Adjustment of share of Al replaced by Ga to reach a set entropy at 298 K for Al2O3 (R-3c)

For Al2O3 (R-3c), the share of Al replaced by Ga giving an entropy at 298 K of 10.46 J/(K·mol of atoms), to within 0.30 J/(K·mol of atoms), was sought through a series of calculations with PBEsol in VASP. The available settings were limited to 0, 25, 50, 75 and 100 %, and no runs were made at other values.

Starting at 75 %, the calculation returned 15.22 J/(K·mol of atoms). With the result too high and no direction yet known, the next run was placed at 25 %. It gave 11.96 J/(K·mol of atoms). The straight line through the two most recent results crossed the target near 2 %. At 0 %, the nearest available setting, the result was 10.35 J/(K·mol of atoms). The target of 10.46 J/(K·mol of atoms) was thereby met within the tolerance, and the search ended after three runs.

Each of the runs described above appears in the table below, in the order in which it was made.

```
share replaced (%),entropy at 298 K (J/(K·mol of atoms))
75,15.22
25,11.96
0,10.35
```